At which pressure does Li2LaIn (Heusler) have a mean nearest-neighbour distance of 3.0553 Å? A deviation of up to 0.0030 Å is accepted. The search uses PET-OMat-S calculations run in UPET. No runs can be made at settings other than 0, 0.5, 1 and 2 GPa.

At 0 GPa, the first run gives 3.0838 Å. Status: the value is too high. Known relation: pressure usually brings the atoms closer together. Next setting: 0.5 GPa. Result: 3.0699 Å. The last two results define a straight line. It meets the target near 1.03 GPa. The next run is at 1 GPa, the nearest available setting, and gives 3.0567 Å. The target of 3.0553 Å is met within the tolerance. The search stops here.